## Which biaxial strain in the (0001) plane gives AlN (wurtzite) the wanted c-axis lattice thermal conductivity at 300 K

The c-axis lattice thermal conductivity at 300 K of AlN (wurtzite) was to be brought to 317.41 W/(m K), within 2.00 W/(m K), by choosing the biaxial strain in the (0001) plane. Each run used PBEsol in VASP. Runs were possible only at -2.25, -1.5, -0.75 and 0 %.

A first calculation at 0 % returned 284.25 W/(m K). An initial value below the target, obtained at the limit of the range, left settings on only one side to try. Next was -0.75 %: 300.68 W/(m K). A straight line through the last two runs reached the target at about -1.51 %. The nearest available setting, -1.5 %, gave 316.37 W/(m K). This was close enough to 317.41 W/(m K) to end the search. In total it took three runs.

The runs were carried out in the following order.

| strain (%) | c-axis lattice thermal conductivity at 300 K (W/(m K)) |
|---|---|
| 0 | 284.25 |
| -0.75 | 300.68 |
| -1.5 | 316.37 |